For KCl (rock salt), the strain normal to the plane depends on the biaxial strain in the (110) plane. Runs with PBEsol in the unnamed plane-wave code are used to find where it equals -1.5 %, within 0.2 %. The available runs are limited to -2, -1, +1 and +2 %.

At -1 %, the calculation yields 0.8 %. The current value is too high. Since a crystal that is stretched in a plane usually gets thinner across it, the setting should move accordingly. The next run uses +1 %. Its value is -0.8 %. The last two runs define a straight line. It meets the target at roughly +1.9 %, so the next run is at +2 %. The value is -1.5 %. This meets the target of -1.5 % within the tolerance. The search stops after three runs.